Among 11 crystals of space group Pm-3m that contain carbon, a crystal with a mean nearest-neighbour distance of 2.176 Å, within 0.020 Å, was sought. The mean nearest-neighbour distance was calculated for one candidate at a time with PET-OMat-S in UPET.

Known values of the mean atomic mass for the candidates are as follows.

| candidate | mean atomic mass (u) |
|---|---|
| Mn3GaC | 49.31 |
| Lu3TlC | 148.26 |
| V4C3N | 31.73 |
| Pd4C | 87.54 |
| Y3InC | 78.71 |
| La3InC | 108.71 |
| Sc3InC | 52.34 |
| GaCd3C | 83.79 |
| NbC | 52.46 |
| NdRh3C | 93.00 |
| Pt4C | 158.47 |

Among crystals of space group Pm-3m that contain carbon, a higher mean atomic mass has mostly gone with a larger mean nearest-neighbour distance in earlier results, and the selection was made accordingly.

The first candidate is Pd4C, with a mean nearest-neighbour distance of 2.232 Å.

Since the value exceeds the target, Y3InC was taken next because of its lower mean atomic mass of 78.71 u. The result is 2.664 Å.

Against the rule of thumb, Y3InC lies further from the target. Other factors than the mean atomic mass evidently matter. The search continues. To lower the result, a candidate with a lower mean atomic mass was selected: V4C3N, with 31.73 u. It gives 2.076 Å.

A straight line through the last two points reaches the target at a mean atomic mass of about 39.72 u. Among the candidates not yet calculated, Mn3GaC (49.31 u) is closest and yields 2.059 Å.

The result for Mn3GaC moved away from the target, contrary to the rule of thumb, so the mean atomic mass alone does not determine the outcome. The search was continued. Since the value falls short of the target, NbC was taken next because of its higher mean atomic mass of 52.46 u. The result is 2.186 Å.

The result matches the target of 2.176 Å within the tolerance, so this is the crystal sought.